## Screening crystals that contain arsenic for a wanted Young's modulus

This search covers 12 crystals that contain arsenic and looks for a Young's modulus of 67.09 GPa within 3.00 GPa, using PBEsol as implemented in VASP 6.6.1 for one candidate after another. The table below lists the mean nearest-neighbour distance of each candidate, taken from earlier calculations.

| candidate | structure | mean nearest-neighbour distance (Å) |
|---|---|---|
| In4As3P | R3m | 2.60 |
| CsZnAs | P-6m2 | 2.89 |
| Mg6SbAs2P | Fmm2 | 2.63 |
| MgHgPb2As4 | I-4 | 2.65 |
| Al2Ga2Sb3As | P-4m2 | 2.60 |
| Al3GaSb3As | Amm2 | 2.57 |
| ZrCoAs | half-Heusler | 2.50 |
| Mg2AsCl | P3m1 | 2.53 |
| AlCdAsSe | R3m | 2.48 |
| Al2GaInSb2As2 | Pm | 2.53 |
| Al3Ga2BAs6 | P31m | 2.29 |
| NaTiAs | P4/nmm | 2.74 |

Earlier results for crystals that contain arsenic show that those with a larger mean nearest-neighbour distance mostly have a lower Young's modulus. We use this to guide the choice among the candidates. First up is NaTiAs, with a result of 51.47 GPa. Since we fell short, we look for a smaller mean nearest-neighbour distance. MgHgPb2As4, at 2.65 Å, gives 46.59 GPa. This goes against our rule of thumb: MgHgPb2As4 took us away from the target. So the mean nearest-neighbour distance is only a rough guide, and the search goes on. To bring the value up we choose a smaller mean nearest-neighbour distance: In4As3P has 2.60 Å and gives 71.66 GPa. That is too high, so next we take a crystal with a larger mean nearest-neighbour distance: Mg6SbAs2P, whose mean nearest-neighbour distance is 2.63 Å. It gives 65.12 GPa. That is close enough to 67.09 GPa, and this crystal is the one we were after.